The task is to find the strain along [001] under uniaxial stress at which LaAlO3 (I4/mcm) has a band gap of 3.38 eV, within 0.02 eV, using RPBE calculations in VASP. Here the choice is restricted: a run can be set up at 0, +1, +2 and +3 %, but nowhere else.

The first run, at 0 %, gives 3.64 eV. With the first run at a limit of the range and its value too high, the remaining candidates all lie on one side. Trying +2 % next gives 3.39 eV. That meets the target within the tolerance, so no further runs are needed.